The target is a minimum direct gap of 1.350 eV for HfSeS (P3m1), within 0.020 eV, and the setting to find is the biaxial strain in the (0001) plane. The runs used LDA in FLEUR. Before these calculations, the structures were relaxed with PBE+D3(BJ), a different method. Settings other than -1, -0.5, 0, +0.5 and +1 % cannot be run.

The first setting is +0.5 %. The result is 1.433 eV. Too high. One point does not tell which way to move, so the next run is at +1 % and gives 1.446 eV. The last step increased the distance to the target. At -0.5 %, on the other side, the result is 1.395 eV. The value moved toward the target but did not reach it. At -1 %, further along, it is 1.319 eV. The search ends without a setting inside the tolerance. -1 % and -0.5 % are neighbours, and 1.350 eV falls between their results, yet both miss it. -1 % comes closest with 1.319 eV. Interpolating linearly between the two gives about -0.80 % for 1.350 eV.

Here are the runs, in the order in which they were made:

```
strain (%),minimum direct gap (eV)
0.5,1.433
1,1.446
-0.5,1.395
-1,1.319
```